Our target is a work function of 5.04 eV for NiCu2 (fluorite), with a tolerance of 0.01 eV. The quantity to vary is the thickness of a film with (111) faces. Calculations are done with PBE in GPAW. Runs are possible only at the settings 9.5, 12.7, 15.9 and 19 Å.

The first run is at 15.9 Å. It gives 5.00 eV.

The value falls short of the target. We do not yet know the direction of change, so a second run is made at 12.7 Å. The result is 5.04 eV. This is within the tolerance. The search ends here.